Calculations with PBEsol in Quantum ESPRESSO 7.5 determine at which pressure the change in volume per atom of InSb (zinc blende) reaches -3.898 % within 0.400 %. The accessible settings are limited to 2, 4, 6 and 8 GPa.

The calculation at 4 GPa comes first and gives -7.482 %. This falls short of the target, and a single point does not show which way to move. A run at 2 GPa gives -4.092 %. This meets the target within tolerance, which ends the search.